A search for a target volume per atom of NiCu2Pt (C2/m) by adjusting the pressure

The aim is to find the pressure at which the volume per atom of NiCu2Pt (C2/m) reaches 12.39 Å³, within 0.01 Å³. Calculations with PBE in the unnamed code are used to answer this. At settings other than 0, 1.5, 3 and 4.5 GPa, no runs could be done.

At 3 GPa, the first calculation gives 12.49 Å³. Up to this point the value was too high. It is known that pressure lowers the volume per atom, so the search moved to 4.5 GPa and obtained 12.40 Å³. The difference from the target is within the tolerance, and the search was complete after two runs.